Candidates: 9 crystals of space group P3m1 that contain sulfur. Target: a band gap of 1.96 eV, within 0.04 eV. Method PBE0@PBE, code GPAW, one candidate per run. Structure relaxation was done separately, with PBE+D3(BJ), before these calculations.

The following table gives the known mean atomic mass of every candidate.

```
candidate,mean atomic mass (u)
WMoSeS3,76
Al4SeS3,35
W4SeS7,87
Al4Te2SeS,59
WMo2S6,63
Mo2TeSe2S,85
In4SeS3,79
Ga2In2Se3S,80
Ga4SeS3,57
```

Among crystals of space group P3m1 that contain sulfur, a higher mean atomic mass mostly goes with a smaller band gap, according to earlier results. The search uses this. For WMoSeS3, the first candidate, the band gap comes out as 1.86 eV. Too low. The next choice is Al4Te2SeS, whose mean atomic mass is lower at 59 u. It yields 2.21 eV. Too high. The next choice is WMo2S6, whose mean atomic mass is higher at 63 u. It yields 1.97 eV. This is the crystal that was looked for, after three runs.